## Finding the biaxial strain in the (001) plane for a set minimum direct gap in SnO2 (rutile)

The search varies the biaxial strain in the (001) plane until the minimum direct gap of SnO2 (rutile) matches 3.24 eV within 0.03 eV, using PBE0 in VASP. The calculations use crystal structures relaxed beforehand with another method, PBE. Only the settings -3, -1.5, 0, +1.5 and +3 % are available for this search.

The initial setting is +1.5 %, and the result is 2.95 eV. Too low so far. Since one run cannot show the direction, the search tries 0 % next, which gives 3.08 eV.

A linear estimate from the last two runs puts the target near −1.8 %. The run at −1.5 %, the closest setting available, gives 3.24 eV. With this result inside the tolerance, the search concludes after three runs.